Question: at which biaxial strain in the (0001) plane does the minimum direct gap of CaH2O2 (P-3m1) reach 7.023 eV, within 0.010 eV? We answer it with calculations using G0W0@LDA in ABINIT 10.8.3. Before these calculations, the structures had been relaxed with PBE+D3(BJ). The available settings are -1.5, -0.75, 0, +0.75 and +1.5 %. There are no runs at any other setting.

The first run is at +0.75 % and gives 6.899 eV. −0.75 % next, since the result is too low and a single run shows no direction. It gives 7.023 eV. That is within the tolerance, so the search stops here.